# The lattice parameter b of NbSeS (Pm) as a function of share of Nb replaced by Bi, and where it hits the target

At which share of Nb replaced by Bi does the lattice parameter b of NbSeS (Pm) reach 3.369 Å, within 0.006 Å? We answer this with PBE+D3(BJ) calculations in the unnamed plane-wave code. We can only run the calculations at 0, 8.33, 12.5 and 25 %.

Run one is at 25 %. It gives 3.491 Å. The value from the first run, made at the extreme setting, is too high. With only one direction left, we take 12.5 % next. The result is 3.430 Å. Right direction, but still short. Going on to 8.33 % gives 3.402 Å. The linear estimate from the last two runs puts the target near 3.4 %. We run at 0 %, the closest setting available, and get 3.366 Å. That result is close enough to the target of 3.369 Å, and we stop after four runs.